The question addressed is which of 15 crystals that contain potassium has a band gap of 4.86 eV, within 0.20 eV. The band gap is calculated one candidate at a time with PBE+D3 in CP2K. All calculations were performed on structures previously relaxed with PBE. For all candidates, the mean atomic mass is known in advance. The values are given in the following table.

\begin{tabular}{lrr}
\hline
candidate & structure & mean atomic mass (u) \\
\hline
K4NaAgCl6 & Cmmm & 41.66 \\
KClO4 & Pnma & 23.09 \\
KCdCl3 & cubic perovskite & 51.57 \\
KAu2 & P6\_3/mmc & 144.35 \\
K3P & P6\_3/mmc & 37.07 \\
KNaAu4 & P6\_3mc & 141.66 \\
K4ZnP2 & R-3m & 40.53 \\
K2NaCl3 & I4/mmm & 34.59 \\
K3NaAu8 & P3m1 & 143.00 \\
RbK3Cd4Cl12 & Im-3m & 53.89 \\
KAg3Se2 & C2/m & 86.77 \\
KNa3Au8 & P3m1 & 140.32 \\
Rb3KCd4Cl12 & Im-3m & 58.53 \\
KAu3S2 & C2/m & 115.69 \\
KNa3Se2 & C2/m & 44.34 \\
\hline
\end{tabular}

For crystals that contain potassium, it is known from earlier results that a higher mean atomic mass mostly goes with a smaller band gap. Candidates are chosen with this in mind.

1. A first calculation was made for K3NaAu8, giving 0.00 eV.
2. Since the result was too low, K2NaCl3 was chosen next for its lower mean atomic mass of 34.59 u. A value of 4.80 eV was obtained.

This crystal is therefore taken to be the one sought, and the search is concluded after two runs.